### WSiC2 (P6_3mc): finding the biaxial strain in the (0001) plane that gives the wanted density of states near the Fermi level

We want the density of states near the Fermi level of WSiC2 (P6_3mc) to be 0.374 states/eV per atom, give or take 0.005 states/eV per atom. The setting we change is the biaxial strain in the (0001) plane. Each run is a PBE calculation in the unnamed plane-wave code. Keep the available settings in mind. They are -3, -2, -1 and 0 %, and nothing in between.

At -3 %, the first run gives 0.456 states/eV per atom. Since the first setting was at the end of the list and gave a value that is too high, the remaining settings all lie on one side. We take -1 %. The result is 0.387 states/eV per atom. Good direction, but we need more. At 0 % the result is 0.362 states/eV per atom. Here the search ends without a match. Between the neighbouring settings -1 % and 0 %, the results bracket 0.374 states/eV per atom. Neither is close enough. The closer one is 0 %, at 0.362 states/eV per atom. A straight-line estimate puts the target at roughly -0.5 %.